# Finding the share of Al replaced by Ga that gives AlCuO2 (P6_3/mmc) a chosen lattice parameter a

At what share of Al replaced by Ga does the lattice parameter a of AlCuO2 (P6_3/mmc) reach 2.87 Å, within 0.01 Å? Calculations with SevenNet-l3i5 in SevenNet answer this. Only 0, 25, 50, 75 and 100 % are open to calculation.

The first run, at 100 %, gives 3.01 Å. The value from the first run is too high. That run used an extreme setting, so every remaining setting lies on one side. We try 50 % next and get 2.94 Å. That is closer, yet still short of the target. So we continue to 25 % and get 2.91 Å. The last step went the right way, but not far enough. We go further, to 0 %, and get 2.88 Å. That is within the tolerance, so no further run is needed. Total: four runs.